For VB2 (P6/mmm), the elastic constant C11 should come to 787.5 GPa, within 6.0 GPa. Calculations with PBEsol in Quantum ESPRESSO determine the pressure needed. Calculations are available only at the following settings: 0, 5, 10 and 15 GPa.

At 0 GPa, the result is 711.0 GPa. The opening run took the outermost setting and fell short of the target. This leaves a single direction open. Moving to 10 GPa gives 776.2 GPa. The direction was right, the step too small. A run at 15 GPa, further on, gives 807.9 GPa. No setting meets the tolerance. The target of 787.5 GPa lies between the results for the neighbouring settings 10 GPa and 15 GPa, but neither is close enough. The nearer one is 10 GPa, with 776.2 GPa. A straight line between the two results reaches the target at about 11.8 GPa.